Tuning the lattice parameter a of Zr3TiO8 (P-4m2) by pressure

This page records a search for the pressure that brings the lattice parameter a of Zr3TiO8 (P-4m2) to 3.5276 Å (tolerance 0.0010 Å), using PBEsol as implemented in VASP. Results can be obtained at 0, 2, 4 and 6 GPa, but not at intermediate or further settings.

The search begins at 4 GPa, where the result is 3.5188 Å. The result up to this point is too low. Given that pressure usually shortens the lattice parameters, the setting 0 GPa is taken next, and it gives 3.5372 Å. Fitting a straight line to the two most recent points suggests about 2.1 GPa. The closest setting that can be used is 2 GPa, where the result is 3.5278 Å. The result is within the tolerance, so no further runs are needed. The search required three runs in total.